# Screening crystals that contain sodium by maximum zone-centre phonon frequency without LO shift

Which of 10 crystals that contain sodium comes to a maximum zone-centre phonon frequency without LO shift of 439.2 cm⁻¹, within 20.0 cm⁻¹, is found by calculating the candidates one after another with MACE-MPA-0+D3(BJ) in MACE.

The starting point is the volume per atom of each candidate, which earlier calculations have already supplied:

```
candidate,volume per atom (Å³)
NaLiIn2Se4 (I-4),27.8
Na2MgSn (P6_3/mmc),26.0
NaHf2BiO6 (P4mm),14.1
NaSbO3 (P4/mbm),11.7
Na2TaNbO6 (P4/mmm),12.6
Na2ZnSiO4 (C222_1),12.9
NaNbS3 (R3c),21.3
Na2NbAsO6 (R32),14.0
Na2InAgO2 (I4mm),16.7
NaBiO3 (R3c),13.4
```

In earlier results for crystals that contain sodium, the volume per atom and the maximum zone-centre phonon frequency without LO shift have mostly moved in opposite directions, so that a larger volume per atom meant a lower maximum zone-centre phonon frequency without LO shift. The search follows this trend.

1. The first candidate is Na2TaNbO6, whose maximum zone-centre phonon frequency without LO shift comes out at 904.6 cm⁻¹.
2. This is too high, so the next candidate should have a larger volume per atom: NaNbS3, with 21.3 Å³. It gives 444.8 cm⁻¹.

That result lies within the tolerance, which makes this crystal the one being sought. The search ends after two runs.